# The volume per atom across crystals that contain oxygen and the search for a match

The question here is which of 12 crystals that contain oxygen has a volume per atom of 12.35 Å³ to within 0.20 Å³. We calculate the volume per atom candidate by candidate with PBEsol, using SIESTA 5.4.2.

For guidance we list the known mean atomic mass of each candidate:

| candidate | mean atomic mass (u) |
|---|---|
| Re2WMoO12 (P4mm) | 52.8 |
| Ba2TaAlO6 (P4/mmm) | 57.9 |
| NaLiW2O4 (C2/m) | 57.7 |
| Hf2TiSnO8 (Immm) | 54.3 |
| ZrTi2Pb3O9 (Pmm2) | 63.5 |
| Na2TaNbO6 (Pmm2) | 41.6 |
| AgReO4 (I4_1/a) | 59.7 |
| MgGa2O4 (R3m) | 32.5 |
| Ba3Bi2O6 (I4/mmm) | 84.2 |
| MgSiO3 (R-3) | 20.1 |
| Li8PtO6 (R-3) | 23.1 |
| Lu2ScGaO6 (P-6m2) | 56.1 |

We are guided by earlier results for crystals that contain oxygen, in which a higher mean atomic mass mostly came with a larger volume per atom.

The first candidate is MgSiO3, with a volume per atom of 8.95 Å³. This is too low, so we turn to a crystal with a higher mean atomic mass: Na2TaNbO6, whose mean atomic mass is 41.6 u. It gives 12.32 Å³. This meets the target of 12.35 Å³ within the tolerance, so the search ends with this crystal.